Calculations with TPSS in VASP 6.6.1, carried out for one candidate at a time, are used to find which of 17 crystals that contain antimony has an effective electron mass of 0.20 mₑ within 0.02 mₑ. The calculations start from structures that had already been relaxed with r2SCAN. The table below lists the band gap of each candidate, taken from earlier calculations.

```
candidate     structure  band gap (eV)
Al2In3Sb5            C2           0.52
Al5InSb5As           Cm           0.74
TaNb2SbO10           Pm           1.56
Al5InSb5As           Pm           0.85
Al2Ga3Sb5            C2           0.74
Al2Ga2SbAs2P       Aem2           0.80
MgSiSb2O8          Amm2           1.23
NaSbO2             C2/c           1.47
Al5Ga3Sb2As6         Cm           0.82
Al8SbAs4PN2        Fmm2           0.56
Al2Ga2SbAs2P       Ama2           0.83
TaSbO5           Pmc2_1           0.46
Al5Ga3Sb3As5         Cm           0.42
Al5Ga3Sb7As          P1           0.44
Al5Ga3Sb8            Cm           0.55
Al5InSb2As4          Pm           0.76
Al5InSbAs5           Pm           1.03
```

For crystals that contain antimony, previous results show a larger effective electron mass in most cases where the band gap is larger. This relation directs the search.

MgSiSb2O8 is taken first and gives 0.31 mₑ.

Since the result is too high, Al5InSbAs5 is chosen next for its smaller band gap (1.03 eV). Its calculation yields 0.19 mₑ.

This crystal thus meets the target of 0.20 mₑ within the tolerance and ends the search after two runs.